Calculations with PBEsol in the unnamed plane-wave code are used to identify which of 9 crystals of space group Cmmm reaches a net spin moment per atom of 0.23 μB, within 0.04 μB, by taking the candidates one at a time. Earlier calculations give the density of states near the Fermi level of each candidate, and these values are listed in the table below.

```
candidate  DOS within 0.2 eV of the Fermi level (states/eV per atom)
NbVO4                                                          0.566
Fe7Co                                                          0.879
VPF                                                            0.543
MoSnO4                                                         0.329
Co3Ir                                                          1.375
CoW7                                                           0.721
Ni3Pd                                                          1.625
Al5Co2Pt3                                                      0.503
CoMo7                                                          0.862
```

For crystals of space group Cmmm, earlier results suggest that the density of states near the Fermi level and the net spin moment per atom tend to rise together: a higher density of states near the Fermi level mostly comes with a larger net spin moment per atom. This guides the choice of candidates.

The first candidate is Ni3Pd, and its net spin moment per atom comes out as 0.58 μB. Since the value lies above the target, we turn to a crystal with a lower density of states near the Fermi level, namely Co3Ir with 1.375 states/eV per atom, and obtain 1.19 μB. The calculation for Co3Ir goes against the rule of thumb, since the result moved away from the target. Other factors besides the density of states near the Fermi level matter, but we continue the search. Being above the target, the result points toward a lower density of states near the Fermi level, so we calculate CoW7 (0.721 states/eV per atom) and find 0.21 μB. Because this result meets the target of 0.23 μB within the tolerance, this crystal is the one the search was after.